For TiN (rock salt), the surface energy is to be brought to 3.095 J/m², within 0.008 J/m², by varying the thickness of a film with (110) faces. Calculations with PET-OMAD-S in UPET supply the values. No setting other than 4.5, 5.9, 7.4 and 8.9 Å is available for a run.

Run one is made at 8.9 Å and gives 3.017 J/m². A value too low at the extreme setting leaves settings on one side only. Of these, 5.9 Å comes next. Its result is 3.100 J/m². With the target at 3.095 J/m², the result falls within the tolerance. The search therefore stops.